The question was at which share of Ru replaced by Ir the lattice parameter c of RuO2 (rutile) would reach 3.11 Å, within 0.01 Å, and we answered it with PBEsol calculations in the unnamed plane-wave code. Only the settings 0, 25, 50, 75 and 100 % are admissible for the calculations.

We started at 100 % and got 3.15 Å. That first run, at the outermost setting, gave a value that was too high. Nothing lay past it, so we went the other way to 75 %, and the result was 3.14 Å. Since the last step had not gone far enough, we went on past it to 50 %. That gave 3.13 Å.

From the last two runs, a linear estimate gave about 0 %. We could not run exactly there, so we took 0 % and got 3.09 Å. Going by a straight line through the two latest results, the target sat at roughly 25 %. The closest setting on offer was 25 %, which came out at 3.11 Å. That was within the tolerance, so we stopped there.